We look for a volume per atom of 12.75 Å³, within 0.20 Å³, among 12 crystals that contain tantalum. Each candidate is calculated separately. The method is r2SCAN, the program VASP 6.6.1. Each candidate's mean atomic mass is known in advance. It is listed below.

| candidate | structure | mean atomic mass (u) |
|---|---|---|
| Ta2NbCN2 | Pm | 82.5 |
| TaAs | I4_1md | 127.9 |
| SrTaO3 | I4/mcm | 63.3 |
| TiTa5Ru6 | P2/m | 129.9 |
| ZrHfTa2Si4 | Pmm2 | 93.0 |
| Ta2RuN3 | P-6 | 84.2 |
| TiTaCo3Ru3 | P-4m2 | 88.6 |
| Ti2TaNbCu2Ru2 | Pmmm | 87.4 |
| ScTaO4 | Cmc2_1 | 48.3 |
| Na3TaNb2O9 | Amm2 | 38.6 |
| TaW3 | Cu3Au type | 183.1 |
| TaNb2N3 | Amm2 | 68.1 |

Earlier results for crystals that contain tantalum show a pattern. Those with a higher mean atomic mass mostly have a larger volume per atom. We use this to choose the next candidate.

First we calculate TaNb2N3. Its volume per atom is 10.85 Å³. The value is below the target. Next comes ZrHfTa2Si4, whose mean atomic mass is higher at 93.0 u. The result is 16.88 Å³. Linear estimate puts the mean atomic mass at about 75.9 u, so Ta2NbCN2 (82.5 u) is next. It gives 11.70 Å³. A linear estimate through the two most recent results gives a mean atomic mass of about 84.6 u. Of the candidates still available, Ta2RuN3 lies nearest at 84.2 u, and its result is 11.34 Å³. Against the rule of thumb, Ta2RuN3 takes us away from the target. The mean atomic mass is not the only factor. The search continues. To raise the value, the next choice has a higher mean atomic mass: TiTaCo3Ru3, with 88.6 u, giving 12.93 Å³. This is the crystal we want. It took five runs to find it.